**CdPbSeS (R3m): finding the biaxial strain in the (10-10) plane for a given minimum direct gap**

The minimum direct gap of CdPbSeS (R3m) is to be brought to 1.36 eV, within 0.01 eV, by choosing the biaxial strain in the (10-10) plane. Each run is an HSE06@PBE calculation in GPAW 26.7.0. All structures were first relaxed using PBEsol. The available settings are -2, -1, 0, +1 and +2 %. Runs cannot be performed anywhere else.

Run 1 at 0 %: 1.41 eV. This is too high, and one run does not show which way to go, so a second run is made at −1 %. It gives 1.39 eV. A linear estimate from the last two runs puts the target near −2.5 %. We take the closest setting, −2 %, and obtain 1.36 eV. The result agrees with the target of 1.36 eV within the tolerance, so no further runs are needed.